Matching a wanted Debye temperature within crystals of space group C222

This search looks for a crystal with a Debye temperature of 421.4 K, within 6.0 K, among 8 crystals of space group C222. Each candidate in turn gets a PBE calculation in the unnamed code.

The following table gives the mean atomic mass of the candidates, known before the search.

```
candidate	mean atomic mass (u)
Cd6TeSeS4	84.11
WMo2Sn6	120.89
Ti3SnO8	32.53
In6AsP5	76.56
Zr3TiO8	37.46
W2MoSn6	130.65
AlGa4InAs6	72.52
Zr3HfO8	48.35
```

For crystals of space group C222, earlier results indicate that the mean atomic mass and the Debye temperature mostly move in opposite directions. The search therefore picks candidates by their mean atomic mass.

A calculation on In6AsP5 opens the search and returns 279.8 K. Too low, so we turn to Ti3SnO8, whose mean atomic mass of 32.53 u is lower. It gives 482.4 K. A linear estimate from the last two results points to a mean atomic mass near 45.79 u. The closest remaining candidate is Zr3HfO8, at 48.35 u, and it yields 378.8 K. Joining the last two results by a straight line gives a mean atomic mass of roughly 41.84 u. We take Zr3TiO8 (37.46 u), the nearest candidate left, and obtain 429.5 K. No untried candidate has mean atomic mass between 37.46 u and 48.35 u, which is where the results and the search rule place the wanted crystal. The search therefore ends here. The closest value comes from Zr3TiO8, with 429.5 K.